Among 11 lead vacancies, one with a defect formation energy of 7.2 eV, within 0.2 eV, was sought by calculating candidates in sequence with MACE 0.3.16 and MACE-MPA-0. Earlier calculations give the outward shift of the neighbours for every candidate, as shown below.

\begin{tabular}{lrrr}
\hline
candidate & crystal structure & defect & mean outward shift of neighbours (Å) \\
\hline
BaPbO3 & Imma & Pb vacancy, cell of 29 atoms & 0.2 \\
Li2MgPb & Heusler & Pb vacancy, cell of 31 atoms & -0.1 \\
Pb7TeSeS5 & R3m & Pb vacancy (site 4 of 7), cell of 41 atoms & 0.1 \\
MgPb3S4 & R-3m & Pb vacancy (site 1 of 2), cell of 31 atoms & 0.1 \\
Sr2GaIn2Pb & P3m1 & Pb vacancy, cell of 23 atoms & -0.4 \\
ZrTi2Pb3O9 & P4mm & Pb vacancy (site 3 of 3), cell of 29 atoms & 0.2 \\
Sr3PbO & Pm-3m & Pb vacancy, cell of 39 atoms & 0.1 \\
Ba3HfPb2O9 & P4/mmm & Pb vacancy, cell of 29 atoms & 0.1 \\
Pb5Sb & R32 & Pb vacancy (next to 10 Pb and 2 Sb), cell of 23 atoms & -0.1 \\
TiSnPb2O6 & I4mm & Pb vacancy, cell of 29 atoms & 0.1 \\
Y2Pd2Pb & P4/mbm & Pb vacancy, cell of 29 atoms & 0.0 \\
\hline
\end{tabular}

In earlier results for lead vacancies, those with a larger outward shift of the neighbours mostly had a higher defect formation energy. I relied on this when choosing the next candidate.

I began with the Pb vacancy in Pb5Sb, which gave 0.3 eV.

With the result too low, a larger outward shift of the neighbours was called for, and the Pb vacancy in BaPbO3 (0.2 Å) came next, giving 7.0 eV.

With this result inside the tolerance, this crystal is the one sought, found after two runs.